The task is to find, among 11 films that contain aluminium, a crystal whose ionisation energy is 4.910 eV within 0.050 eV. Each candidate is calculated in turn with r2SCAN, using VASP 6.6.1. The following table lists the band gap of the candidates, as found in earlier calculations.

| candidate | crystal structure | film | band gap (eV) |
|---|---|---|---|
| AlGa2As2P(010) | Cm | 4.0 Å | 2.126 |
| Sc3AlN4(11-20) | R-3m | 4.6 Å | 0.282 |
| Al2GaSb2As(100) | Imm2 | 10.7 Å | 0.949 |
| Al2In3As3P2(010) | Cm | 6.2 Å | 0.875 |
| AlGa3P2N2(010) | Cm | 8.8 Å | 1.717 |
| Al2GaAsP2(11-20) | P3m1 | 3.9 Å | 2.397 |
| Al2Ga3InSb6(010) | Cm | 6.6 Å | 0.261 |
| ScAl3N4(11-20) | P3m1 | 4.8 Å | 2.331 |
| AlGa2SbAs2(100) | I-4m2 | 8.2 Å | 1.019 |
| NbAlO4(001) | C2/m | 18.5 Å | 3.663 |
| Al4As3P(010) | Cm | 9.9 Å | 2.037 |

Earlier results for films that contain aluminium show that those with a larger band gap mostly have a higher ionisation energy. We use this to guide the choice. Starting with AlGa2SbAs2(100), the calculation gives 4.989 eV. The result is above the target. The next candidate should have a smaller band gap, and Al2In3As3P2(010), at 0.875 eV, gives 5.509 eV. This result for Al2In3As3P2(010) runs against the rule of thumb, showing that other things besides the band gap matter. The search continues. To bring the value down, we move to Al2Ga3InSb6(010), whose band gap of 0.261 eV is smaller. Its result is 4.931 eV. This is the crystal that meets the target of 4.910 eV, and we stop after three runs.